This search looks for the thickness of a film with (100) faces that gives KAg2AsO4 (I-42m) a mean nearest-neighbour distance of 1.950 Å, to within 0.001 Å. Each run is an r2SCAN calculation in the unnamed code. The possible settings are 5.9, 8.8, 11.8 and 14.7 Å. Values between them were not calculated.

At 8.8 Å, the first result is 1.966 Å.

The value is above the target. The direction is not yet known, so a second run follows at 5.9 Å. The result is 1.950 Å.

This is close enough to the target. The search took two runs in all.